The task is to find which of 13 crystals of space group P31m reaches a shear modulus of 77.40 GPa ±4.00 GPa. Candidates are run one by one with PET-OMat-S in UPET 0.3.1. Here are the candidates with their volume per atom, taken from earlier calculations:

\begin{tabular}{lr}
\hline
candidate & volume per atom (Å³) \\
\hline
Al2Ga3InN6 & 11.96 \\
Ga6As3P2N & 20.39 \\
Al6As5P & 23.06 \\
Hf5NbC3 & 16.14 \\
Al2GaIn3N6 & 13.46 \\
Al3GaB2N6 & 9.10 \\
Al6AsN5 & 12.18 \\
Al2GaB3N6 & 8.50 \\
Al2GaIn9N12 & 14.79 \\
Ga6AsN5 & 13.33 \\
ScIn5N6 & 15.85 \\
In6AsN5 & 17.84 \\
MgCd3Cu2O6 & 14.40 \\
\hline
\end{tabular}

For crystals of space group P31m, previous calculations show volume per atom and shear modulus mostly moving in opposite directions: a larger volume per atom, a lower shear modulus. The choice follows from that.

1. MgCd3Cu2O6 goes first and gives a shear modulus of 18.47 GPa.
2. Fell short. Next, Al2GaB3N6, whose volume per atom is smaller at 8.50 Å³, gives 129.49 GPa.
3. A linear estimate from the last two points gives a volume per atom of about 11.27 Å³. Al2Ga3InN6 (11.96 Å³) is nearest and gives 103.29 GPa.
4. Since the value is too high, the next candidate is Ga6AsN5, whose volume per atom is larger (13.33 Å³). Result: 84.51 GPa.
5. A straight line through the last two results puts the target at a volume per atom of about 13.85 Å³. Closest among those left is Al2GaIn3N6 (13.46 Å³), which gives 78.25 GPa.

That is the one, so no further candidates need to be checked.